For MgSiO3 (R-3), the pressure is varied until the elastic constant C13 equals 104 GPa within 2 GPa. All runs use PBEsol in VASP 6.6.1. The available settings are limited to 0, 3, 6, 9 and 12 GPa.

First, 0 GPa is tried, giving 80 GPa.

An extreme setting was used first and produced a result below the target. Only one side of the range is left to search. 6 GPa gave 104 GPa.

With this, the target of 104 GPa is matched within the tolerance. The search ends here.